The following question is considered: at which strain along [001] under uniaxial stress is a maximum zone-centre phonon frequency without LO shift of 249.4 cm⁻¹ obtained for ZrGeTe (P4/nmm), within 0.6 cm⁻¹? It is answered by calculations with r2SCAN+rVV10 in the unnamed code. The settings open to calculation are restricted to -2.4, -1.2, 0, +1.2 and +2.4 %.

A value of 239.2 cm⁻¹ results from the first run, at 0 %.

The value obtained is too low. To establish which way to go, a further run is carried out at +1.2 %, which yields 236.7 cm⁻¹.

This step proved to be in the wrong direction. The next calculation, on the opposite side at -2.4 %, gives 249.1 cm⁻¹.

The tolerance is thereby met, and no further runs are needed.